## Search among crystals of space group I-4m2 that contain tin for a target transverse speed of sound

We searched 10 crystals of space group I-4m2 that contain tin for one with a transverse speed of sound of 2.884 km/s (within 0.080 km/s). Candidates were calculated one after another with PET-OMAD-S in UPET.

The table below gives the known mean atomic mass of each candidate.

```
candidate  mean atomic mass (u)
Si2GeSn3                   80.8
Si5Sn                      43.2
SiGe4Sn                    72.9
Si2GeSnC2                  45.3
Ge4SnC                     70.2
Si4SnC5                    29.1
Sc2SnTe4                  102.7
Ge2SnPb2C                 115.1
Si2Ge3Sn                   65.5
Nb2Ge2SnC                  77.0
```

Among crystals of space group I-4m2 that contain tin, a higher mean atomic mass had mostly gone with a lower transverse speed of sound in earlier results, and we chose candidates accordingly.

1. We started with Ge4SnC, which gave 2.343 km/s.
2. Since the result was too low, we chose Si2Ge3Sn, with a lower mean atomic mass (65.5 u). Its result was 2.602 km/s.
3. Too low. The next candidate, Si2GeSnC2, had a lower mean atomic mass of 45.3 u and came out at 3.791 km/s.

After three runs, the search was stopped. The earlier results and the search rule pointed to a mean atomic mass between 45.3 u and 65.5 u for a target of 2.884 km/s. No untried candidate lay in that interval, and the nearest value found was 2.602 km/s, for Si2Ge3Sn.